Finding a crystal with a wanted Young's modulus among crystals of space group C2/m

In this example, the question is which of 17 crystals of space group C2/m has a Young's modulus of 327.42 GPa, within 10.00 GPa. We calculate the Young's modulus for one candidate at a time, using PET-MAD-S 1.6 in UPET.

From earlier calculations we already know the mean nearest-neighbour distance of each candidate. The table lists them.

| candidate | mean nearest-neighbour distance (Å) |
|---|---|
| InCuTe2 | 2.8500 |
| YScInN3 | 2.2694 |
| TiZnTl2S4 | 2.5859 |
| Ta6AlSiB4 | 2.3186 |
| Hf2Ti6CN3 | 2.1202 |
| WMo5N6 | 2.1684 |
| K4AgAuAs2 | 2.9631 |
| Ti4MoN5 | 2.1012 |
| ScAl4InN6 | 2.0296 |
| HfNb2MoC4 | 2.2246 |
| Sc3In2N5 | 2.2452 |
| W6Mo | 2.7406 |
| TaW6 | 2.7480 |
| CuSbS2 | 2.5496 |
| Ge3SnS4 | 2.6037 |
| Zr2Hf3N5 | 2.2526 |
| Zr2PtSnS8 | 2.4779 |

What do earlier results for crystals of space group C2/m tell us? Mostly, a larger mean nearest-neighbour distance goes together with a lower Young's modulus, and we will let this guide the choice.

We begin with CuSbS2. Its calculated Young's modulus is 44.07 GPa.

This is too low, so a crystal with a smaller mean nearest-neighbour distance is taken next: Ti4MoN5, with 2.1012 Å. It gives 332.95 GPa.

This crystal matches the target, which ends the search after two runs.